**Which of the crystals of space group P4/nmm has the wanted net spin moment per atom**

Among 10 crystals of space group P4/nmm, which one has a net spin moment per atom of 0.567 μB, within 0.030 μB? PBE calculations in VASP are run for one candidate at a time. Structures were relaxed with PBEsol before these calculations. Earlier calculations give the density of states near the Fermi level of each candidate:

```
candidate  DOS within 0.2 eV of the Fermi level (states/eV per atom)
LaCrPO                                                          0.34
BaCoS2                                                          0.69
LaCrSbO                                                         0.41
CaMnSi                                                          0.74
LaCrAsO                                                         0.35
NaMnP                                                           0.52
VMnAs                                                           1.08
LaCrBiO                                                         0.51
Mn2Sb                                                           0.91
LaCrAsS                                                         0.23
```

In earlier data on crystals of space group P4/nmm, candidates whose density of states near the Fermi level is higher mostly also have a net spin moment per atom that is larger. The next pick relies on this.

Starting with LaCrSbO gives a net spin moment per atom of 0.635 μB. This is too high. The next candidate is LaCrAsO, whose density of states near the Fermi level is lower, at 0.35 states/eV per atom. It gives 0.575 μB. This is the one that was looked for, with the target of 0.567 μB met.